Searching crystals of space group P4/mmm for a target longitudinal speed of sound

Question: which of 12 crystals of space group P4/mmm reaches a longitudinal speed of sound of 4.31 km/s, within 0.10 km/s? Candidates are taken one by one and calculated with MACE-MPA-0 in MACE. Here are the mean nearest-neighbour distances of all candidates, taken from earlier calculations.

| candidate | mean nearest-neighbour distance (Å) |
|---|---|
| Al2CoRh | 2.517 |
| NaLaZr2O6 | 2.239 |
| CaTiSeO2 | 2.253 |
| AgPd | 2.861 |
| ZrRu2Mo | 2.744 |
| Mg2ZrHfO6 | 2.168 |
| ScRuBi2O6 | 2.160 |
| NiW | 2.650 |
| MnAl2Ag | 2.637 |
| CaAl2PbO6 | 2.059 |
| KLaNb2O6 | 2.191 |
| TiTaCo2 | 2.621 |

Among crystals of space group P4/mmm, a larger mean nearest-neighbour distance has mostly gone with a lower longitudinal speed of sound in earlier results. The search uses this to pick candidates. Candidate 1 is Mg2ZrHfO6. The calculation gives 7.10 km/s. Since the value lies above the target, we take AgPd, whose mean nearest-neighbour distance is larger at 2.861 Å. Its result is 3.82 km/s. From the last two results, a straight line meets the target at a mean nearest-neighbour distance of roughly 2.757 Å. Among those left, ZrRu2Mo is nearest with 2.744 Å, and its result is 5.30 km/s. No crystal was found. Over three runs, the results narrowed the expected mean nearest-neighbour distance to the range from 2.744 Å to 2.861 Å, and the rule used for the search points to the same range. None of the remaining candidates has a mean nearest-neighbour distance there. AgPd came closest, with 3.82 km/s.